Which biaxial strain in the (0001) plane gives B2SbP (R3m) the right elastic constant C33

Here we're looking for the biaxial strain in the (0001) plane that gives B2SbP (R3m) an elastic constant C33 of 309 GPa, within 2 GPa. The calculations are done with PBEsol in Quantum ESPRESSO. The runs are limited to 0, +1, +2 and +3 %, with nothing in between.

First try: +3 %, which gives 290 GPa. Too low on the first try, and that was at the end of the range, so there is nothing further in that direction. We go to +1 %, which comes out at 310 GPa. That's within the tolerance of the target, so we can stop here. Interpolated between the runs, the setting for exactly 309 GPa would be around +1.10 %.